The task is to find, among 8 crystals of space group P-6m2, one with a density of states at the Fermi level within 0.008 states/eV per atom of 0.347 states/eV per atom. Each candidate requires a separate r2SCAN calculation in the unnamed plane-wave code. Crystal structures were relaxed beforehand with rVV10.

The following table gives the known mean atomic mass of all candidates.

| candidate | mean atomic mass (u) |
|---|---|
| VBN2 | 22.4 |
| MnBN2 | 23.4 |
| NiBN2 | 24.4 |
| ReMoTe4 | 132.1 |
| RuBN2 | 35.0 |
| ReMoSe4 | 99.7 |
| ReMoS4 | 68.4 |
| FeBN2 | 23.7 |

Among crystals of space group P-6m2, a higher mean atomic mass has in earlier results mostly gone with a higher density of states at the Fermi level. The choice of candidates follows this rule. NiBN2 is calculated first. Its density of states at the Fermi level is 0.386 states/eV per atom. The result exceeds the target. The next candidate has a lower mean atomic mass: VBN2 (22.4 u), giving 0.319 states/eV per atom. The value is below the target, which calls for a higher mean atomic mass. FeBN2, at 23.7 u, gives 0.344 states/eV per atom. The tolerance is met, and this crystal is the one looked for. The search took three runs.